The task was to determine the biaxial strain in the (0001) plane that brings the mean nearest-neighbour distance of SrHfCO (R3m) to 2.339 Å within 0.001 Å. I used PBE in VASP for this. Please keep in mind that the runs are restricted to -2.4, -1.6, -0.8 and 0 %.

The first run, at 0 %, gave 2.363 Å. With the result too high, I relied on the fact that stretching a crystal usually moves its atoms apart. That points towards -0.8 %, which gave 2.355 Å. Drawing a straight line through the last two results, one arrives at about -2.40 %. The closest setting available is -2.4 %, and it gave 2.340 Å. The target is therefore reached at -2.4 %, where the value is 2.340 Å. This required three runs.